At which pressure does the Fermi velocity of NbRu (P4/mmm) reach 4.86 ×10⁵ m/s, within 0.02 ×10⁵ m/s? You answer this with vdW-DF-C09 calculations in SIESTA 5.4.2. The structures come from an earlier relaxation with PBEsol, not with the method used here. Only the settings 0, 5, 10, 15 and 20 GPa are available for runs.

At 0 GPa, the first calculation yields 4.68 ×10⁵ m/s. The first value is too low, and the setting behind it already lies at the edge of the range. The remaining candidates all lie on one side, and 5 GPa comes next. It yields 4.78 ×10⁵ m/s. A linear estimate from the last two runs points to about 9.0 GPa. You take the closest setting, 10 GPa, and get 4.87 ×10⁵ m/s. The value is within the tolerance, and the search ends after three runs.